### Setting pressure so that TiAl (P4/mmm) has the wanted mean nearest-neighbour distance

PBEsol calculations in the unnamed plane-wave code are used to find the pressure at which TiAl (P4/mmm) has a mean nearest-neighbour distance of 2.783 Å, to within 0.003 Å. The available settings are 0, 2, 4, 6 and 8 GPa, and no runs can be made at other values.

Run 1 at 0 GPa yields 2.798 Å. The last result is too high, and pressure usually brings the atoms closer together. The next run therefore uses 4 GPa and gives 2.769 Å. A straight line through the last two runs reaches the target at about 2.1 GPa. Nearest available setting: 2 GPa, giving 2.783 Å. This is within the tolerance, so the search ends.